Among 15 films that contain bismuth, I looked for one with an electron affinity of 3.985 eV within 0.050 eV, calculating the electron affinity with PBE in GPAW for one candidate at a time. The structures used here had been relaxed with PBEsol in advance. Table 1 lists the band gap of each candidate, taken from earlier calculations.

```
candidate            crystal structure                     film  band gap (eV)
Al4Ga2Bi3Sb3(11-20)                  –   9 Å, Bi at the surface           0.50
Bi2Sb2Te3S3(010)                    Cm                    4.1 Å           1.47
Na2BiSbS4(11-20)                     –   8 Å, Sb at the surface           1.73
Y2ScBiN4(11-20)                      –   8 Å, Bi at the surface           1.30
AgBiS2(11-20)                     R-3m                    6.2 Å           0.71
Bi2SeO2(101)                    I4/mmm                    7.4 Å           1.71
Mg5Si5Bi2As8(11-20)                  –  10 Å, Bi at the surface           0.26
Bi3SbTe3Se3(010)                    Cm                    8.5 Å           0.74
AlGaBi2(11-20)                    P3m1                   11.2 Å           0.46
Al2BiAs(11-20)                    P3m1                    8.5 Å           1.04
Bi3SbTe4Se2(010)                    Cm                    8.6 Å           0.41
BiSb3(11-20)                       R3m                    6.6 Å           0.24
In5Bi2Sb3(110)                       –  12 Å, Bi at the surface           0.51
CdBiBrO2(010)                   P2_1/m                    8.4 Å           2.88
BiSbSe3(010)                        Cc                   11.2 Å           0.89
```

For films that contain bismuth, previous results indicate that the electron affinity is mostly smaller when the band gap is larger. This guided my selection. I began with BiSb3(11-20) and found an electron affinity of 4.095 eV. With the result too high, I selected Bi3SbTe4Se2(010), which has a larger band gap of 0.41 eV. It yielded 4.015 eV. The crystal thus meets the criterion, and the search was complete after two runs.